The aim here is to find the biaxial strain in the (0001) plane at which the in-plane stress of Pt6Si2Ge (P-62m) reaches 1.2 GPa, to within 0.2 GPa. This was done with calculations using PBE in VASP. It should be said that runs could only be carried out at -2, -1, +1 and +2 %, and no intermediate settings were considered.

At −1 %, the first calculation gives −1.0 GPa. It is known that more stretching needs more tensile stress. As the result up to this point was too low, this pointed towards +1 %, which gave 1.2 GPa. The result is within the tolerance of the target, so the search finished after two runs.